### Finding the share of Hg replaced by Mg that gives CdHg3SeS3 (Amm2) a desired band gap

Calculations with WC in GPAW are used to determine the share of Hg replaced by Mg at which CdHg3SeS3 (Amm2) reaches a band gap of 0.3 eV, allowing a deviation of 0.1 eV. Structural relaxation had been performed earlier with r2SCAN, and the resulting crystal structures were used as they were. Calculations are available only at 0, 33.3, 66.7 and 100 %, so the answer can be given only in terms of these settings.

A first calculation at 0 % gives a value of 0.0 eV.

The opening run used a setting at the limit of the range, and its value turned out to be too low. This left only one side of the range open, so the search moved on to 33.3 %, where the value was 0.3 eV. With this value inside the tolerance, the search is complete, having taken two runs in total.